**Selecting from films with (0001) faces by ionisation energy**

Which of 11 films with (0001) faces has an ionisation energy of 7.0 eV, within 0.1 eV? We calculate the ionisation energy one candidate at a time with PBEsol in GPAW 26.7.0. We start from the band gap of the candidates, as found in earlier calculations.

```
candidate,crystal structure,film,band gap (eV)
SiO2(0001),–,"7 Å, O at the surface",3.657
InAu3O2(0001),R-3m,6.8 Å,0.460
Ge15As2N18(0001),–,"8 Å, As at the surface",0.924
Na3P(0001),P6_3/mmc,17.5 Å,0.480
YOF(0001),R-3m,6.3 Å,4.797
Lu2S3(0001),R-3c,6.0 Å,1.656
Ti3Zn2O8(0001),R-3m,14.1 Å,2.248
Si3Br(0001),–,"10 Å, H-capped, Br at the surface",0.557
Al8In2O15(0001),–,"11 Å, In at the surface",2.101
Si(0001),P6_3/mmc,"9.5 Å, H-capped",0.762
Si4F(0001),–,"13 Å, H-capped, F at the surface",0.460
```

Earlier results for films with (0001) faces show that those with a larger band gap mostly have a higher ionisation energy, which guides our choice among them.

1. The first result, for Ge15As2N18(0001), is 5.6 eV.
2. The result is below the target. Next is Ti3Zn2O8(0001), with a larger band gap of 2.248 eV, giving 6.6 eV.
3. Since the value falls short, we try SiO2(0001), whose band gap is larger at 3.657 eV. It gives 8.5 eV.

The search ends without a hit. Going by the results so far and the rule we followed, the band gap of the wanted crystal should lie between 2.248 eV and 3.657 eV. None of the untried candidates meets this. For reference, the nearest result was 6.6 eV, for Ti3Zn2O8(0001).